The question is at which biaxial strain in the (001) plane the strain normal to the plane of BaTiAg2Se4 (I222) reaches -0.9 %, within 0.2 %. Calculations with PBEsol in VASP 6.6.1 answer it. Runs are available only at -2, -1, +1 and +2 %.

Run one is at -2 % and gives 2.3 %. The last result was too high. The next setting was chosen on the side indicated by a known effect. That effect is that a crystal that is stretched in a plane usually gets thinner across it. With +1 %, the value is -1.0 %. The target of -0.9 % is reached within the tolerance. The search ends here after two runs.